## A screen of crystals that contain antimony for a chosen band gap

The task is to find, among 10 crystals that contain antimony, a crystal with a band gap of 2.1 eV, within 0.1 eV. Each candidate is calculated in turn with PBEsol+D3 in PySCF. All calculations start from structures relaxed earlier with PBEsol. Below, each candidate is listed with its mean atomic mass, which we already know.

| candidate | mean atomic mass (u) |
|---|---|
| B6Sb (R-3m) | 26.7 |
| Al8Sb7As (Fmm2) | 71.4 |
| KSbS2 (C2/c) | 56.2 |
| GaIn3Sb4 (P-43m) | 112.7 |
| KAgSb2S4 (C2) | 64.8 |
| Al6Sb2AsP3 (C2) | 47.8 |
| Ga3InSb4 (P-43m) | 101.4 |
| InSb (zinc blende) | 118.3 |
| BiSbTe2S (Pm) | 123.6 |
| In4SbAs3 (Pmm2) | 100.7 |

In earlier results for crystals that contain antimony, mean atomic mass and band gap mostly move in opposite directions: a higher mean atomic mass tends to mean a smaller band gap.

For Ga3InSb4, the first candidate, we obtain 0.0 eV.

We need to go up, so we try a lower mean atomic mass: Al6Sb2AsP3 at 47.8 u, which gives 0.9 eV.

Since the result is below the target, we pick a crystal with a lower mean atomic mass, namely B6Sb (26.7 u). It gives 2.1 eV.

That is a hit: B6Sb gives 2.1 eV, close enough to 2.1 eV, found after three runs.